For Zr3Mo3Si2 (R32), we search for the biaxial strain in the (0001) plane that gives a strain normal to the plane of -0.9 % within 0.2 %. The runs use PET-OMAD-S in UPET. Calculations are available only at -2, -1, +1 and +2 %.

The first run, at +2 %, gives -1.6 %. So far the value is too low. The next setting is +1 %, chosen because a crystal that is stretched in a plane usually gets thinner across it. It gives -0.8 %.

This is within the tolerance of the target, so the search stops. An interpolation between the runs places exactly -0.9 % at about +1.12 %.